For BaLiAs (P-6m2), the pressure is sought at which the lattice parameter a comes to 4.403 Å, with a tolerance of 0.002 Å. The runs are LDA calculations performed in SIESTA. Within the present scheme, calculations are possible exclusively at 0, 0.5, 1 and 1.5 GPa.

A first calculation at 0 GPa gives 4.451 Å. The current value is too high. It is known that pressure usually shortens the lattice parameters. The search therefore moves to 1 GPa, which yields 4.418 Å. A linear estimate from the last two runs gives about 1.45 GPa. Since 1.5 GPa is the nearest available setting, it is used next, yielding 4.403 Å. Since this is within the tolerance, the search terminates here, having required three runs.

For reference, the runs described above are tabulated below in the sequence in which they were carried out.

| pressure (GPa) | a (Å) |
|---|---|
| 0 | 4.451 |
| 1 | 4.418 |
| 1.5 | 4.403 |